Among 15 crystals that contain arsenic, one with a maximum zone-centre phonon frequency without LO shift of 549.88 cm⁻¹, within 20.00 cm⁻¹, is to be found. Candidates are calculated one by one with PET-OMat-S in UPET. The mean atomic mass is already known for every candidate, as listed below.

| candidate | structure | mean atomic mass (u) |
|---|---|---|
| MnAgAs | P4/nmm | 79.2 |
| In5As3P2 | Cm | 86.1 |
| Ba2CuAuAs2 | P-6m2 | 114.2 |
| Au3AsSe4 | I-42m | 122.7 |
| Al7As5P2 | R3m | 44.7 |
| GaB3As2N2 | Amm2 | 35.0 |
| GaIn7Sb2As6 | Pm | 97.9 |
| LiZnAsO4 | I-4 | 30.2 |
| Ga3Sb3As2N4 | Cm | 65.0 |
| Ga5As4P | R3m | 67.9 |
| KTiAsCl2 | P-6m2 | 46.6 |
| Al2In4Sb3As3 | P3m1 | 91.9 |
| Mg4As2S | P-6m2 | 39.9 |
| In3BAs2P2 | Pm | 70.9 |
| TaAlAs | C2 | 94.3 |

Earlier calculations on crystals that contain arsenic show that the maximum zone-centre phonon frequency without LO shift mostly decreases as the mean atomic mass increases. This rule, which we apply only to crystals that contain arsenic, guides the choice.

A calculation for Au3AsSe4 comes first and yields 172.95 cm⁻¹. Since the value is too low, we look for a lower mean atomic mass. In3BAs2P2, at 70.9 u, gives 550.63 cm⁻¹. That matches the target of 549.88 cm⁻¹, and the search is complete.